# Finding the strain along [0001] under uniaxial stress that gives Zr2Hf2C3N (R3m) a target volume per atom

Target: a volume per atom of 12.36 Å³ ± 0.01 Å³ for Zr2Hf2C3N (R3m). The setting varied is strain along [0001] under uniaxial stress, and each run is a PBEsol calculation in Quantum ESPRESSO 7.5. The available settings are limited to 0, +1, +2 and +3 %.

The search begins at 0 %, which yields 12.29 Å³. The current value is too low, and stretching a crystal usually gives it more volume. The search therefore continued with +2 %, which produced 12.43 Å³. The last two runs, joined by a straight line, point to about +1.0 %. Taking the nearest available setting, +1 %, gives 12.36 Å³. The value is accepted, being within the tolerance, and the search ends.